Locating the strain along [100] under uniaxial stress at which VSiGe (Fdd2) attains a target volume per atom

At which strain along [100] under uniaxial stress does the volume per atom of VSiGe (Fdd2) come to 13.489 Å³, within 0.009 Å³? This question is addressed by PBEsol calculations performed with GPAW 26.7.0. Runs are available exclusively at -0.75, 0, +0.75 and +1.5 %, and no intermediate settings were examined.

A first run is performed at 0 % and gives 13.429 Å³. The present value is too low. Because stretching a crystal usually gives it more volume, the appropriate next setting is +0.75 %, and this yields 13.491 Å³. As this matches 13.489 Å³ within the tolerance, the procedure is complete after two runs.